At which share of Hf replaced by Zr does the band gap of Y2Hf2O7 (Fd-3m) come to 3.23 eV, within 0.03 eV? We answer this with PBE calculations in GPAW. Only the following settings can be computed: 0, 25, 50, 75 and 100 %.

The first run is at 0 %. It gives 3.32 eV. An extreme setting was tried first. The value there is too high. Only one direction is left open. Setting 25 % is run next. It yields 3.18 eV. Setting 0 % and setting 25 % sit next to each other. Their results enclose 3.23 eV. Neither is within the tolerance. We report 25 %, which gives 3.18 eV. The target would be reached at about 16 % by linear interpolation.